## Strain along [001] under uniaxial stress as a handle on the band gap of Al3InAs3P (Pm)

We look for the strain along [001] under uniaxial stress that gives Al3InAs3P (Pm) a band gap of 1.172 eV, within 0.005 eV, using PBE+D4 calculations in CP2K. The crystal structures were relaxed beforehand with PBEsol, a different method from the one used for these values. For this exercise, the available settings are limited to -2.4, -1.6, -0.8 and 0 %.

The first run, at 0 %, gives 1.137 eV. Since the starting setting was an extreme one and its result came out too low, the search can only move in one direction. Trying -1.6 % gives 1.204 eV. A straight line through the last two runs reaches the target at about -0.84 %. The nearest available setting is -0.8 %, which gives 1.172 eV. The target of 1.172 eV is now met within the tolerance, and the search is complete.